### Setting the volume per atom of InSe (P-6m2) by means of the biaxial strain in the (0001) plane

I searched for the biaxial strain in the (0001) plane at which the calculated volume per atom of InSe (P-6m2) equals 29.486 Å³ within 0.060 Å³. All runs used rev-vdW-DF2 in Quantum ESPRESSO 7.5. I could run the calculations only at the following settings: -1.2, 0, +1.2 and +2.4 %.

A first run at 0 % resulted in 29.904 Å³. The last result was too high, and because stretching a crystal usually gives it more volume, the following run used −1.2 %. It returned 29.456 Å³. With this value inside the tolerance, I ended the search, having made two runs. Interpolating between the runs, exactly 29.486 Å³ would be reached at about −1.12 %.